Screening crystals that contain potassium by formation energy

We look among 13 crystals that contain potassium for one whose formation energy is -0.952 eV/atom, to within 0.100 eV/atom. Each candidate is calculated separately with AM05 in SIESTA.

From earlier calculations, the volume per atom of each candidate is already known:

| candidate | structure | volume per atom (Å³) |
|---|---|---|
| KLaZr2O6 | Amm2 | 14.12 |
| Cs3KAu4 | Im-3m | 35.94 |
| K2FeCuF6 | P4/mmm | 14.00 |
| CsK2Bi | Heusler | 42.37 |
| KLaTi2O6 | I-42m | 11.75 |
| K2ZnO2 | Immm | 17.54 |
| K2FeCuCl6 | P4/mmm | 23.16 |
| KLi2CuO2 | I4mm | 13.27 |
| CsK2P | Heusler | 33.55 |
| KCuCl2 | P4/mmm | 23.54 |
| KCaIBr2 | Pmma | 38.50 |
| K2FeCuBr6 | P4/mmm | 27.63 |
| K2TaSbO6 | Fm-3m | 12.83 |

Among crystals that contain potassium, a larger volume per atom has mostly gone with a higher formation energy in earlier results, so the search uses that.

First candidate: K2ZnO2. Its formation energy comes out at -1.207 eV/atom. The result is below the target, so we move to a larger volume per atom. K2FeCuCl6 has 23.16 Å³ and gives -1.229 eV/atom. K2FeCuCl6 moves us away from the target instead of toward it. The volume per atom alone does not settle it. We go on searching. Since that is too low, we pick a crystal with a larger volume per atom, namely K2FeCuBr6 at 27.63 Å³. It gives -1.018 eV/atom. That fits, so the search stops with this crystal after three runs.